At what biaxial strain in the (0001) plane does the strain normal to the plane of Al2O3 (R-3c) come to 0.44 %, within a tolerance of 0.10 %? This is settled by calculations at the PBEsol level in VASP. Calculations are, however, available only at -2, -1, +1 and +2 %, so the answer must be drawn from these settings alone.

A first calculation at -2 % produces 1.04 %.

-1 % is the setting taken next. The reasoning is straightforward: the value is at present too high, and a crystal that is stretched in a plane usually gets thinner across it. At -1 % the calculation gives 0.51 %. The result lies within the tolerance, so no further runs are needed.